The task is to find which of 12 crystals that contain germanium reaches a volume per atom of 33.7 Å³ ±0.5 Å³. Candidates are run one by one with PET-OMAD-S+D3(BJ) in UPET 0.3.1. Candidates and their known mean atomic mass:

```
candidate,mean atomic mass (u)
GeSnC2 (Cm),53.84
Si3GeO8 (R-3),23.74
Si3GeSe4S4 (P1),50.08
Si5GeC4 (I-4),26.11
GeO2 (Fd-3m),34.88
SiGeO4 (Cmmm),27.45
Ge2SiN4 (Cc),32.77
In4GeBi2Te (I-42m),134.68
MgGePN (P3m1),35.48
Zn2SiGeAs4 (I-4),66.40
Ti3GeO8 (Immm),28.69
SiGe5N8 (R-3m),35.95
```

Earlier results for crystals that contain germanium show that a higher mean atomic mass mostly goes with a larger volume per atom, which guides the choice here.

Starting with GeSnC2: 13.5 Å³. As the value fell short of the target, In4GeBi2Te, whose mean atomic mass is higher at 134.68 u, was calculated next and gave 33.7 Å³. It matches 33.7 Å³, which ends the search after two runs.